At which pressure does the lattice parameter a of Si2GeSn3N8 (Cm) come to 10.13 Å, within 0.01 Å? To answer this, LDA calculations are run in CP2K at several settings. Calculations are possible at 0, 2.5, 5 and 10 GPa. Settings in between these values are not covered.

The search starts at 0 GPa, where the result is 10.27 Å. The current result is too high. Since pressure usually shortens the lattice parameters, the next setting is chosen on the side that corrects this, which is 2.5 GPa. It gives 10.23 Å. From the last two runs, a linear estimate puts the target at about 8.8 GPa. The run is made at 10 GPa, the nearest available setting, and gives 10.13 Å. This value matches 10.13 Å within the tolerance, which ends the search.